### Which of the crystals that contain silver has the wanted density of states near the Fermi level

The question is which of 10 crystals that contain silver has a density of states near the Fermi level of 0.62 states/eV per atom to within 0.03 states/eV per atom. The density of states near the Fermi level is obtained candidate by candidate from RPBE calculations in SIESTA 5.4.2. All structures had been relaxed with PBE before the properties were calculated with a different method. The mean atomic mass is already known for every candidate and is listed below:

```
candidate,structure,mean atomic mass (u)
Al3Ag,Cu3Au type,47
CoAg,WC type,83
In2Ag,I4/mmm,113
CoAg3,P-6m2,96
Al3Ag2,C2/m,59
Ga2Fe3Co3Ag2,P4mm,70
Sc2AlAg5,R-3m,82
Al2CuAg,P-6m2,56
NiAgW2,Pmmm,134
SrAg2Hg,Cmcm,126
```

For crystals that contain silver, earlier results indicate that the mean atomic mass and the density of states near the Fermi level mostly rise together, with a higher mean atomic mass going with a higher density of states near the Fermi level. We let this guide the search.

CoAg3 is calculated first, and its density of states near the Fermi level is 0.71 states/eV per atom.

That is too high, so the next candidate should have a lower mean atomic mass: CoAg, with 83 u, which gives 0.99 states/eV per atom.

The result for CoAg does not follow the expected trend and lies further from the target. So the mean atomic mass is not all that counts, and the search goes on. Since the result is above the target, we turn to a crystal with a lower mean atomic mass, namely Al3Ag (47 u). It gives 0.34 states/eV per atom.

A straight line through the last two results puts the target at a mean atomic mass of about 63 u. Of the candidates left, Al3Ag2 comes nearest with 59 u, and it gives 0.30 states/eV per atom.

With Al3Ag2, the value moved away from the target instead of towards it, which shows that the mean atomic mass is not the only factor. We continue the search. Since the result is below the target, we turn to a crystal with a higher mean atomic mass, namely Sc2AlAg5 (82 u). It gives 0.61 states/eV per atom.

Sc2AlAg5 meets the target of 0.62 states/eV per atom with 0.61 states/eV per atom, after five runs.